At which pressure does the lattice parameter b of Sb4Te5Se (Cm) reach 4.163 Å, within 0.005 Å? Calculations with rev-vdW-DF2 in Quantum ESPRESSO answer this question. Calculations can only be run at 0, 1, 2, 3 and 4 GPa.

Starting at 2 GPa, the calculation yields 4.199 Å. So far the value is too high. Since pressure usually shortens the lattice parameters, the next setting lies on the side that corrects this, and 3 GPa gives 4.176 Å.

A straight line through the last two runs reaches the target at about 3.6 GPa. The nearest available setting is 4 GPa, which gives 4.153 Å. Neither 3 GPa nor 4 GPa comes within the tolerance, although their results enclose 4.163 Å and no setting lies between them. Of the two, 4 GPa is closer, with 4.153 Å. Interpolating linearly gives about 3.6 GPa as the point where 4.163 Å would be reached.